The task is to find, among 14 crystals of three elements, a crystal whose density is 7.65 g/cm³, within 0.20 g/cm³. Each candidate is calculated in turn with WC as implemented in SIESTA.

For all candidates, the mean atomic mass is known in advance, as given in the following table.

| candidate | structure | mean atomic mass (u) |
|---|---|---|
| ZrTiO4 | P-4m2 | 33.8 |
| Cd2TeSe | P4/mmm | 107.8 |
| Ni4Si3Sn | Pmm2 | 54.7 |
| CdSiAs2 | I-42d | 72.6 |
| LaRu2P2 | I4/mmm | 80.6 |
| NaCuSe | P4/nmm | 55.2 |
| ZrRuTe | half-Heusler | 106.6 |
| HfRuTe | half-Heusler | 135.7 |
| HfPbO3 | Amm2 | 86.7 |
| HfMoN2 | P-6 | 75.6 |
| CuAgI2 | P-4m2 | 106.3 |
| Co3Bi2S2 | C2/m | 94.1 |
| NaReO4 | I4_1/a | 45.5 |
| ZnCO3 | R-3c | 25.1 |

Among crystals of three elements, a higher mean atomic mass has mostly gone together with a higher density in earlier results, and the choice of candidates is guided by this.

1. For HfPbO3, the first candidate, the density comes out as 10.21 g/cm³.
2. Since the result is too high, the next candidate should have a lower mean atomic mass. We choose Ni4Si3Sn, with 54.7 u, and obtain 7.14 g/cm³.
3. The last two results define a straight line that reaches the target at a mean atomic mass of about 60.0 u. The nearest candidate still available is NaCuSe, with 55.2 u, and its result is 4.94 g/cm³.
4. The calculation for NaCuSe does not follow the rule of thumb, since the result moves away from the target. Other factors besides the mean atomic mass matter, so we continue. With the result below the target, we continue with LaRu2P2, whose mean atomic mass is higher at 80.6 u. It gives 7.76 g/cm³.

This crystal is therefore the one that was sought, and the search ends after four runs.